This section determines the share of C replaced by Cl that gives TiNbCN (R3m) a density of states near the Fermi level of 0.430 states/eV per atom, within 0.004 states/eV per atom, from rev-vdW-DF2 calculations in CP2K. A preceding relaxation with r2SCAN provides the crystal structures used here. The available settings are limited to 0, 7.69, 14.29 and 25 %.

A first run at 14.29 % gives a value of 0.418 states/eV per atom. Since one run alone does not reveal the direction and the value is too low, we try 25 % next and obtain 0.429 states/eV per atom. This satisfies the tolerance, and the search concludes.